At which strain along [11-20] under uniaxial stress does the band gap of Al2O3 (R-3c) come to 7.245 eV, within 0.010 eV? We find out with r2SCAN in VASP. We can run the calculation only at -0.8, 0, +0.8 and +1.6 %.

We begin with 0 %. This gives 7.183 eV.

The result lies too low. A single run cannot show the trend. We test -0.8 % and get 7.244 eV. This lies within the tolerance of the target, so the search ends.